**Finding the pressure that gives NbAlO4 (P-4m2) a target minimum direct gap**

For NbAlO4 (P-4m2), the pressure giving a minimum direct gap of 3.53 eV within 0.01 eV is sought through G0W0@PBE calculations in VASP. All structures had previously been relaxed at the PBE level. Within this study, simulations are restricted to 0, 2, 4, 6 and 8 GPa.

A first calculation at 0 GPa returns 3.46 eV.

Starting from the outermost setting produced a result that was too low. This leaves one side of the range, and 4 GPa is tried next, giving 3.52 eV.

Agreement with the target of 3.53 eV is within the tolerance, which concludes the search after two runs.